To find the pressure at which InTlSe2 (I4/mcm) has a transverse speed of sound of 1.529 km/s (within 0.020 km/s), I ran a series of PBEsol calculations with VASP. Keep in mind that the available settings are limited to 0, 1.5, 3, 4.5 and 6 GPa.

At 4.5 GPa, the first result is 1.708 km/s. The value is above the target. With only one run there is no way to know which direction helps, so a second calculation at 3 GPa follows and yields 1.637 km/s. The direction was right, but the step was too small. Going further, to 0 GPa, yields 1.426 km/s. Following a linear estimate based on the last two runs, the target lies near 1.5 GPa. The nearest available choice, 1.5 GPa, gives 1.538 km/s. The result is within the tolerance, which ends the search after four runs.